Using PBEsol in the unnamed plane-wave code, I searched for the share of As replaced by P that gives Al4Ga2Sb3As3 (Pm) a transverse speed of sound of 2.92 km/s, within 0.01 km/s. I can give results for 0, 33.3, 66.7 and 100 % only, since these are the settings at which runs are possible.

I start at 100 %, which gives 3.02 km/s. At the extreme setting used first, the computed value is too high. The remaining settings lie on a single side, and 33.3 % is taken next. It gives 2.83 km/s. From a straight line through the last two points, the target should lie at about 65 %. The closest setting I can use is 66.7 %, and it gives 2.92 km/s. That is close enough to the target of 2.92 km/s, and the search ends here.